There are 14 crystals that contain magnesium to choose from. We want one whose volume per atom is 30.914 Å³, within 0.800 Å³, and we calculate one candidate at a time with SevenNet-l3i5+D3(BJ) in SevenNet. The mean atomic mass of every candidate is known beforehand and is shown below.

| candidate | mean atomic mass (u) |
|---|---|
| MgO (rock salt) | 20.15 |
| MgCd2Te2Se (P3m1) | 97.22 |
| Mg3Bi2 (P-3m1) | 98.17 |
| MgHgTeSe (R3m) | 107.87 |
| Mg2PI (R3m) | 51.62 |
| MgTaNbO6 (P-42_1m) | 43.79 |
| MgZnO2 (P3m1) | 30.42 |
| MgSn3O4 (Pmm2) | 55.55 |
| Mg5ZnHg4Te6S4 (Pm) | 94.16 |
| Li2MgSb2O7 (I4/mmm) | 32.81 |
| Mg4CdO5 (Immm) | 28.96 |
| MgCd3O4 (Pm) | 53.19 |
| Na2MgPb (P6_3/mmc) | 69.37 |
| Mg4Se3S (Pm-3m) | 45.77 |

In earlier results for crystals that contain magnesium, crystals with a higher mean atomic mass mostly show a larger volume per atom. The choice of candidate follows this trend. The first candidate is MgO, which gives 9.290 Å³. Too low. To bring the value up, we move to a higher mean atomic mass. The next candidate is Mg5ZnHg4Te6S4 with 94.16 u, and it gives 29.216 Å³. A linear estimate from the last two results points to a mean atomic mass of about 100.47 u. Among the remaining crystals, Mg3Bi2 is closest at 98.17 u, and it yields 27.535 Å³. For Mg3Bi2 the value went the wrong way, although the rule of thumb said otherwise. The mean atomic mass alone does not decide the outcome, and we continue. We are below the target, so the next crystal should have a higher mean atomic mass. MgHgTeSe fits, with 107.87 u, and gives 31.030 Å³. We stop at MgHgTeSe. Its value of 31.030 Å³ meets the target of 30.914 Å³, after four runs in total.